Among 11 crystals of space group I4/mmm that contain oxygen, we want one whose density of states near the Fermi level comes to 0.126 states/eV per atom, within 0.020 states/eV per atom. Calculations run one candidate at a time with r2SCAN in VASP 6.6.1. Before these calculations, all structures were relaxed with PBEsol. The mean atomic mass of each candidate is known beforehand and is shown below.

| candidate | mean atomic mass (u) |
|---|---|
| V2SeO2 | 42.6 |
| In2CuO4 | 51.0 |
| Hf2TiN2O | 74.8 |
| Mg4CuO5 | 24.1 |
| Sm2SbO2 | 90.9 |
| Sr2MoO4 | 47.9 |
| InCd2PO2 | 67.1 |
| TiSn2N2O | 54.9 |
| Pr2CuO4 | 58.5 |
| Sr2IrO4 | 61.6 |
| Ca2CuCl2O2 | 35.2 |

Among crystals of space group I4/mmm that contain oxygen, a higher mean atomic mass has mostly gone with a higher density of states near the Fermi level in earlier results. We use that to guide the choice. Our first calculation is for TiSn2N2O and gives 0.319 states/eV per atom. Being too high, this points towards a lower mean atomic mass. The candidate V2SeO2, with a mean atomic mass of 42.6 u, gives 0.107 states/eV per atom. We have our answer: V2SeO2, with 0.107 states/eV per atom. That took two runs.